## Biaxial strain in the (0001) plane as a handle on the maximum zone-centre phonon frequency without LO shift of BN (P-6m2)

In this exercise, the biaxial strain in the (0001) plane is varied until the maximum zone-centre phonon frequency without LO shift of BN (P-6m2) lies within 20.0 cm⁻¹ of 1301.1 cm⁻¹. The maximum zone-centre phonon frequency without LO shift is calculated with rev-vdW-DF2 in Quantum ESPRESSO. For this exercise, the available settings are limited to 0, +1.5, +3 and +4.5 %.

At 0 %, the first run gives 1350.0 cm⁻¹. Since the starting setting was an extreme one and its result came out too high, the search can only move in one direction. Trying +3 % gives 1190.2 cm⁻¹. Drawing a straight line through the last two results gives an estimate of about +0.9 %. We run at +1.5 %, the nearest available setting, and get 1268.6 cm⁻¹. Between the neighbouring settings 0 % and +1.5 %, the results bracket 1301.1 cm⁻¹, yet both miss the tolerance. Of the two, +1.5 % comes closest with 1268.6 cm⁻¹. Interpolating linearly, the target would be reached near +0.9 %.

To summarise, the next table shows all of these runs in the order they were performed.

```
strain (%),"max. phonon at Γ, no LO shift (cm⁻¹)"
0,1350.0
3,1190.2
1.5,1268.6
```